## Biaxial strain in the (001) plane as a control on the mean nearest-neighbour distance of KLaZr2O6 (I-42m)

For KLaZr2O6 (I-42m), we search for the biaxial strain in the (001) plane that yields a mean nearest-neighbour distance of 2.2091 Å within 0.0006 Å, running PBE calculations in VASP. We restrict the runs to -0.8, 0, +0.8 and +1.6 %, and no intermediate settings are computed.

The first run, at +0.8 %, gives 2.2183 Å. The current result is too high, and stretching a crystal usually moves its atoms apart. The next run therefore uses 0 % and yields 2.2157 Å. The direction is right, but the step falls short. At -0.8 %, further along, we obtain 2.2090 Å. The value now falls within the tolerance, which ends the search after three runs. An interpolation between the runs locates exactly 2.2091 Å near -0.788 %.